Screening crystals of four elements by mean nearest-neighbour distance

This search goes through 12 crystals of four elements looking for a mean nearest-neighbour distance of 2.161 Å (tolerance 0.020 Å). Each candidate is calculated on its own, using PBEsol in VASP 6.6.1.

The mean atomic mass of each candidate is already known:

```
candidate           mean atomic mass (u)
MnCoNiPt (Pmmm)                       92
Mg4Si3GeN8 (P1)                       23
LiLu4AlS8 (F-43m)                     71
In4SbP2N (R3m)                        82
V4Co4SiGe3 (P-43m)                    57
TiNb2VO8 (C2/m)                       34
ZnCr4SnC2 (P-6m2)                     52
Hf2CoRu3Si4 (C222)                    83
ZrTiMoN3 (Imm2)                       46
Ca2TiCrO6 (P4/mmm)                    28
GaAgHg2S4 (I-42m)                     88
Ba10P5Br4Cl (R-3m)                    94
```

For crystals of four elements, past results show mean atomic mass and mean nearest-neighbour distance mostly rising together: a higher mean atomic mass, a larger mean nearest-neighbour distance. That steers the search.

The first run is Hf2CoRu3Si4, giving 2.424 Å.

Too high, so we chose LiLu4AlS8, with a lower mean atomic mass of 71 u. It gives 2.425 Å.

Not what the rule of thumb predicted: LiLu4AlS8 is further off. Mean atomic mass isn't everything here. On to the next. Since the value exceeds the target, the next candidate is ZnCr4SnC2, whose mean atomic mass is lower at 52 u. Its result is 2.149 Å.

This is the crystal we were looking for, found after three runs.